## Biaxial strain in the (0001) plane required for a given band gap of Al8Te4Se3S (P3m1)

For Al8Te4Se3S (P3m1), the biaxial strain in the (0001) plane is varied until the band gap equals 0.631 eV within 0.020 eV. Each run uses PBE+D3(BJ) in GPAW. Runs are possible only at the following settings: -3.6, -2.4, -1.2 and 0 %.

The first run, at 0 %, gives 0.860 eV. Because the starting setting lies at the edge of the range and its result is too high, the remaining settings all lie on one side. Of these, -1.2 % is run next and yields 0.836 eV. The last step moved the value in the right direction but not far enough. The next run goes further, to -3.6 %, and gives 0.369 eV. A straight line through the two latest results gives about -2.3 %. The nearest setting that can be used is -2.4 %. It gives 0.626 eV. With this result inside the tolerance of the target, the search is complete.